Question: at which share of La replaced by Y does the lattice parameter a of LaSe (rock salt) reach 5.905 Å, within 0.020 Å? Answered with PBEsol calculations in VASP. The available settings are 0, 25, 50, 75 and 100 %, and no runs can be made at other values.

The first run, at 100 %, gives 5.692 Å. The first run used a setting at one end of the available range, and its value came out too low. Only settings on one side remain, so the next run uses 75 %. It gives 5.786 Å. A straight line through the last two runs reaches the target at about 43 %. Nearest available setting: 50 %, giving 5.871 Å.

The last step moved toward the target but fell short, so 0 % is next. It gives 6.019 Å. The results at 0 % and 50 % lie on either side of the target. 25 % lies between them and gives 5.948 Å. Result of the search: no suitable setting. The neighbouring settings 25 % and 50 % give results on either side of 5.905 Å, both outside the tolerance. 50 % comes closest, with 5.871 Å. On a straight line between the two results, 5.905 Å is reached at about 39 %.